Finding the right pressure for a chosen minimum direct gap in AlPO4 (I-4)

Calculations with G0W0@PBEsol, run in VASP, are used here to find the pressure that brings the minimum direct gap of AlPO4 (I-4) to 9.533 eV within 0.040 eV. Structural relaxation was done beforehand, with PBEsol. The search is confined to 0, 4, 8 and 12 GPa, as these are the only settings at which runs can be made.

At 0 GPa, the starting point, the result is 9.024 eV.

With the first run at a limit of the range and its value too low, the remaining candidates all lie on one side. Trying 4 GPa next gives 9.526 eV.

This lands close enough to the target of 9.533 eV, and the search stops there.